This search covers 14 crystals that contain boron. The aim is a formation energy of 0.2678 eV/atom, within 0.0600 eV/atom, calculated with PET-OMAD-S in UPET, one crystal after another.

Earlier calculations supply the volume per atom of the candidates. They appear in the following table.

| candidate | volume per atom (Å³) |
|---|---|
| Sc8AlBN10 (R-3m) | 10.265 |
| BN (wurtzite) | 5.874 |
| Sc3ZrB2C4 (Amm2) | 11.515 |
| Al2In3BN6 (P3m1) | 12.202 |
| Al3BN4 (Pm) | 9.281 |
| B5P3N2 (R3m) | 9.293 |
| B4Sb2AsP (R3m) | 15.127 |
| In2B3As5 (Imm2) | 18.422 |
| In3B3Sb5As (P3m1) | 22.738 |
| MgHf2B6 (R-3m) | 9.666 |
| Al2In3BN6 (P31m) | 11.976 |
| GaCu2BSe4 (I-4) | 18.939 |
| AlB2PN2 (P3m1) | 9.394 |
| Al2Ga3BN6 (P3m1) | 10.197 |

For crystals that contain boron, earlier results link a larger volume per atom to a higher formation energy in most cases. That guides which candidate comes next. We start with MgHf2B6 and get -0.7280 eV/atom. That is too low, so we move to a crystal with a larger volume per atom: In2B3As5, at 18.422 Å³. It gives 0.1391 eV/atom. Linear estimate: a volume per atom of about 19.722 Å³. Nearest remaining candidate: GaCu2BSe4 (18.939 Å³). Result: -0.2886 eV/atom. The result for GaCu2BSe4 moves away from the target, against the rule of thumb. So the volume per atom is not all that counts, and we continue. Since the value is too low, we try In3B3Sb5As, which has a larger volume per atom (22.738 Å³). Result: 0.2853 eV/atom. This crystal is the one the search looks for, so it stops here.